Search over strain along [100] under uniaxial stress for a target uniaxial stress in TaNb3O8 (C2/m)

Using PBE in VASP, the strain along [100] under uniaxial stress is varied until the uniaxial stress of TaNb3O8 (C2/m) lies within 0.300 GPa of 3.553 GPa. Only the settings -2, -1, +1 and +2 % were available for the runs.

The first run, at +1 %, gives 1.598 GPa. With the value too low, the choice of the next setting follows from the fact that more stretching needs more tensile stress. It is +2 %, with a result of 3.369 GPa. That result lies close enough to 3.553 GPa, so no further run is needed.